This search targets a lattice parameter a of 8.125 Å, within 0.007 Å, for TiGeO4 (F-43m). The variable is the pressure, and PBEsol calculations in VASP 6.6.1 supply each value. Runs are available at 0, 1.5, 3, 4.5 and 6 GPa and at no other settings.

The search starts at 4.5 GPa, where the result is 8.051 Å. The search now has a value that is too low. Because pressure usually shortens the lattice parameters, it turns to 1.5 GPa, and this run produces 8.121 Å. With this result inside the tolerance, the search concludes.